At which pressure does the band gap of RbCl (rock salt) reach 7.168 eV, within 0.010 eV? Calculations with PBE0 in VASP 6.6.1 answer this. Before these calculations, each structure was relaxed with r2SCAN. Runs can be performed at 0, 0.5, 1 and 1.5 GPa and at no other setting.

A first run at 0 GPa yields 6.997 eV. Since the first run, at an extreme setting, came out too low, only the settings on one side remain. Setting 1 GPa follows and gives 7.175 eV. The target 7.168 eV is met within the tolerance, which ends the search after two runs. Interpolated between runs, 7.168 eV corresponds to about 0.961 GPa.